The aim is to find, among 12 crystals of space group R3m, one with a minimum direct gap of 0.426 eV, within 0.050 eV. Candidates are calculated one by one with PBE+D4 in CP2K.

Earlier calculations provide these mean nearest-neighbour distances for the candidates:

| candidate | mean nearest-neighbour distance (Å) |
|---|---|
| GaSe | 2.462 |
| Bi2Sb2Te3Se3 | 2.994 |
| InS | 2.541 |
| InTe | 2.827 |
| MgZn3CdTe5 | 2.677 |
| CuSbSeO | 2.296 |
| AlTlP2 | 2.419 |
| Sb2Te2Se | 2.970 |
| InSe | 2.667 |
| Al4TeSeS2 | 2.441 |
| MgZnO2 | 1.993 |
| Al2SeS | 2.384 |

For crystals of space group R3m, earlier results show mean nearest-neighbour distance and minimum direct gap mostly moving in opposite directions. A larger mean nearest-neighbour distance therefore points to a smaller minimum direct gap. First calculated is InTe: 0.249 eV. Since the result lies below the target, InSe comes next, with a smaller mean nearest-neighbour distance of 2.667 Å. Its value is 0.269 eV. The value falls short of the target, which points to a smaller mean nearest-neighbour distance. InS, with 2.541 Å, gives 0.608 eV. The search ends without a match. The results so far and the rule that guided the search indicate that the wanted crystal should have a mean nearest-neighbour distance between 2.541 Å and 2.667 Å, but no untried candidate falls in that range. The closest result was that of InSe, at 0.269 eV.